In this example we had 11 crystals of 5 elements and wanted to find one with a formation energy of -2.903 eV/atom, within 0.080 eV/atom. We calculated the formation energy with PBE in Quantum ESPRESSO, one candidate at a time. To guide the search, we used the mean atomic mass, which was already known for all candidates. The table below gives it.

```
candidate      structure  mean atomic mass (u)
CsRbNa4B2O6         Pmm2                    31
ZrAlAg2BO6           R3m                    40
Ta4NbWCN5             Pm                    90
HfTa4NbC2N4         P3m1                    90
Sc4Al2GaInO12         R3                    31
Ta2PtWSiGe3           Pm                   123
TaNb2AlCN3          Pmm2                    56
SrTiSnPbO6         F-43m                    56
Ga3InBiSb2P           Cm                   101
Ga5SbAsPN2            Cm                    60
AlGaIn3As2P3          Cm                    68
```

From earlier results we knew that, for crystals of 5 elements, the formation energy mostly rose with the mean atomic mass. So when we needed a higher formation energy, we looked at candidates with a higher mean atomic mass. We began with SrTiSnPbO6 and obtained a formation energy of -2.209 eV/atom. Too high. We moved to a crystal with a lower mean atomic mass and chose Sc4Al2GaInO12, at 31 u. Its result was -2.880 eV/atom. Its result fell within the tolerance of the target, and we ended the search after two runs.